The task is to identify which of 11 point defects in crystals that contain oxygen has a maximum gap near the Fermi level of 4.5 eV within 0.1 eV. Candidates are calculated one after another with PBE+D3(BJ), using the unnamed plane-wave code.

Values of distance to the site's neighbours from earlier calculations are given below for all candidates.

```
candidate  crystal structure                      defect  mean distance to neighbours (Å)
V2O5                    Pmmn                    12.5% Sn                             2.05
CrO3                    Ama2   V-doped, cell of 32 atoms                             1.73
Bi2SeO5                 Aem2  Zn-doped, cell of 32 atoms                             1.93
SnO                   Pmn2_1   F-doped, cell of 32 atoms                             2.37
MgZnH4O4                C2/m  Cu-doped, cell of 40 atoms                             2.13
Bi2SO5                  Aem2  Sn-doped, cell of 32 atoms                             2.56
ZnSn3O4                 Pmm2  Cl-doped, cell of 32 atoms                             2.34
MgSnO2                    Pm  Ga-doped, cell of 24 atoms                             1.95
AsPO4                   Pnma  Si-doped, cell of 48 atoms                             1.64
CdSn2O3                 C2/m   F-doped, cell of 36 atoms                             2.47
Te6Br2O11               Cmcm  Bi-doped, cell of 38 atoms                             2.21
```

Earlier results for point defects in crystals that contain oxygen show that those with a larger distance to the site's neighbours mostly have a smaller maximum gap near the Fermi level. This was used to guide the choice of candidates.

The search is started with Ga-doped MgSnO2, which gives 1.6 eV.

As the value falls short of the target, a candidate with a smaller distance to the site's neighbours is chosen, namely Si-doped AsPO4 (1.64 Å), which yields 4.5 eV.

This crystal is thus the one sought, and no further candidates were calculated. In total, two runs were made.